At what strain along [11-20] under uniaxial stress is the minimum direct gap of WMo3S8 (P-6m2) equal to 1.635 eV, within 0.007 eV? WC calculations in GPAW 26.7.0 give the answer. The structures used here are PBE+D3(BJ) relaxations. The search is limited to -1.5, -0.75, 0, +0.75 and +1.5 %, as runs at other settings are not possible.

The search starts at 0 %, with a result of 1.565 eV. Too low. One point gives no direction, so the next run is at -0.75 %, with 1.598 eV.

A straight line through the two latest runs points to about -1.59 %. The run at -1.5 %, closest to it, gives 1.632 eV. This is within the tolerance of the target, so the search ends.